Among 12 crystals that contain tin, which one reaches a degree of spin polarisation near the Fermi level of 48.89 % within 2.00 %? The degree of spin polarisation near the Fermi level is calculated for a single candidate at a time, using PW91 in FLEUR MaX-R8.1. The geometries were not relaxed in this step, but earlier with PBEsol. The table below lists the known mean atomic mass of each candidate.

| candidate | mean atomic mass (u) |
|---|---|
| CoAg4PdSn2 (Pm) | 104.3 |
| MnNi2Sn (Heusler) | 72.8 |
| MnPtSn (half-Heusler) | 122.9 |
| ZnCo2Sn (P4/mmm) | 75.5 |
| MnAgPtSn (F-43m) | 119.1 |
| Co2NiSn (F-43m) | 73.8 |
| MnAl2FeSn2 (P-4m2) | 67.0 |
| Fe3Mo3Sn2 (R-3m) | 86.6 |
| Fe3Sn (Fm-3m) | 71.6 |
| V2SnPbH2 (Pmm2) | 71.6 |
| VNi2Sn (Heusler) | 71.8 |
| VSn2 (P6_422) | 96.1 |

Within crystals that contain tin, earlier results show the mean atomic masses and degrees of spin polarisation near the Fermi level mostly moving in opposite directions, with a higher mean atomic mass usually meaning a lower degree of spin polarisation near the Fermi level. This is what guides our choice.

Our first choice is MnNi2Sn. Its degree of spin polarisation near the Fermi level is 28.71 %.

To bring the result up, we choose MnAl2FeSn2, whose mean atomic mass is lower at 67.0 u. The calculation gives 57.59 %.

Too high, so we move to a higher mean atomic mass and try VNi2Sn (71.8 u). Its result is 48.78 %.

With this result inside the tolerance, the search has found its crystal after three runs.